Locating the strain along [1-100] under uniaxial stress at which WMoTeSe3 (P3m1) attains a given mean nearest-neighbour distance

At which strain along [1-100] under uniaxial stress does the mean nearest-neighbour distance of WMoTeSe3 (P3m1) come to 2.556 Å, within 0.001 Å? This was determined from PBE+D3(BJ) calculations performed in VASP. Runs are available at -2.25, -1.5, -0.75 and 0 % and at no other settings.

The first run was performed at 0 % and gave 2.567 Å.

The next setting, -1.5 %, was selected on physical grounds: the value so far was too high, and stretching a crystal usually moves its atoms apart. This run gave 2.556 Å.

The result is within the tolerance, and no further runs were needed. In total the search took two runs.